# The band gap of ScTeCl (single layer) as a function of biaxial strain in its plane

At which biaxial strain in its plane does the band gap of ScTeCl (single layer) reach 0.848 eV, within 0.020 eV? This is answered here by calculations with PBEsol in Quantum ESPRESSO. For reference, the available settings are 0, +1, +2 and +3 %, and no others.

Starting at +3 %, the calculation gives 1.139 eV.

A value above the target at the outermost setting leaves settings on one side only. The next, +2 %, yields 1.032 eV.

A linear estimate based on the two most recent runs points to about +0.3 %. Running at the nearest setting, 0 %, gives 0.803 eV.

The target lies between the results at 0 % and +2 %, so the next run is at +1 %, between the two. It gives 0.920 eV.

The search ends without a match. The target of 0.848 eV lies between the results for 0 % and +1 %, two neighbouring settings, but neither is within the tolerance. The closest is 0 %, with 0.803 eV. A straight line between the two results reaches the target at about +0.4 %.